At which biaxial strain in the (111) plane does the band gap of InP (zinc blende) reach 0.594 eV, within 0.010 eV? Calculations with PBEsol in VASP answer this. The data set covers -1, 0, +1 and +2 % and no other settings.

At +2 %, the first run gives 0.295 eV. The first run used a setting at one end of the range. Its result was too low. Only settings on one side are left. The next run uses 0 % and gives 0.566 eV. The direction is right, but the step was too small. A run at -1 % gives 0.596 eV. This is close enough to 0.594 eV. The search is complete.